Target: a basal-plane thermal expansion coefficient at 300 K of 24.06 ×10⁻⁶/K, within 1.00 ×10⁻⁶/K. Candidates: 8 crystals of space group R-3. Method: PET-OMAD-S in UPET 0.3.1, one crystal per run.

Earlier calculations give the following values of shear modulus for the candidates:

```
candidate  shear modulus (GPa)
MgGeO3                   94.98
CaMgSi2O6                88.41
CaMgGe2O6                65.56
ZnSiO3                   69.87
MgSiO3                  124.72
LiNbO3                   36.84
AlGaF6                   50.78
GaInF6                   28.38
```

In earlier results for crystals of space group R-3, candidates with a higher shear modulus mostly showed a smaller basal-plane thermal expansion coefficient at 300 K. That trend guides the selection here.

1. Starting with GaInF6, we obtain 39.09 ×10⁻⁶/K.
2. To bring the value down toward the target, we try a higher shear modulus. CaMgGe2O6, at 65.56 GPa, gives 6.98 ×10⁻⁶/K.
3. According to a straight line through the two most recent results, the target corresponds to a shear modulus of about 45.78 GPa. The candidate closest to this value is AlGaF6, with 50.78 GPa, and it produces 35.12 ×10⁻⁶/K.

Where this leaves us: the wanted crystal should have a shear modulus no lower than 50.78 GPa and no higher than 65.56 GPa. No candidate left untried meets that condition, so the search is closed after three runs. The best result was 35.12 ×10⁻⁶/K, obtained for AlGaF6.